Density of TiTaVSi6 (P2) as a function of biaxial strain in the (001) plane

The aim is the biaxial strain in the (001) plane at which TiTaVSi6 (P2) has a density of 6.278 g/cm³, within 0.010 g/cm³. Runs with SCAN in VASP are used to find it. The available settings are limited to -3, -2, -1 and 0 %.

A first calculation at 0 % yields 6.086 g/cm³.

It is known that stretching a crystal usually lowers its density. The value so far being too low, −1 % was chosen next and gave 6.185 g/cm³.

A linear estimate points to roughly −1.9 %, so the next run is at the nearest setting, −2 %. It gives 6.284 g/cm³.

The target of 6.278 g/cm³ is met within the tolerance, and the search is complete.